## The strain along [100] under uniaxial stress at which FeCoNi2B4 (Pm) reaches a target density

This section searches for the strain along [100] under uniaxial stress that brings the density of FeCoNi2B4 (Pm) to 7.35 g/cm³, within 0.01 g/cm³. All runs use r2SCAN in VASP 6.6.1. The calculations are possible at -3, -1.5, 0, +1.5 and +3 % and at no other setting.

We begin with a run at 0 %, which gives 7.38 g/cm³.

The current value is too high, and stretching a crystal usually lowers its density. The next setting is therefore +1.5 %. It returns 7.35 g/cm³.

The search stops here, with two runs in total, because this value matches 7.35 g/cm³ closely enough.